Which of 9 films that contain gallium has a band gap of 2.050 eV, within 0.060 eV? The band gap is calculated for one candidate at a time with PBEsol in VASP. Values of the mean nearest-neighbour distance from earlier calculations are given for each candidate in the table below.

```
candidate          crystal structure   film  mean nearest-neighbour distance (Å)
Ga5P4N(100)                     Imm2  3.7 Å                                 2.11
Al2GaInP4(010)                    Cm  3.9 Å                                 2.32
ScGaHgO4(11-20)                  R3m  8.3 Å                                 1.98
GaFe3(0001)                 P6_3/mmc  4.1 Å                                 2.41
GaIn4As2P3(11-20)                R3m  4.2 Å                                 2.46
AlGaInP3(11-20)                 P3m1  5.9 Å                                 2.37
Al2Ga3Sb4As(100)                Imm2  4.3 Å                                 2.56
AlGa5N6(10-10)                  P31m  9.5 Å                                 1.88
GaBSb2(11-20)                    R3m  4.0 Å                                 2.31
```

Within films that contain gallium, earlier work shows that a smaller band gap is mostly found together with a larger mean nearest-neighbour distance, and candidates are chosen accordingly. For GaBSb2(11-20), the first candidate, the band gap comes out at 0.878 eV. The value lies below the target, so ScGaHgO4(11-20), whose mean nearest-neighbour distance of 1.98 Å is smaller, is calculated next, giving 1.466 eV. The result falls short of the target. The next candidate is therefore AlGa5N6(10-10), whose mean nearest-neighbour distance is smaller at 1.88 Å, and it yields 2.052 eV. With the target of 2.050 eV met within the tolerance, the search ends here, after three runs, with this crystal.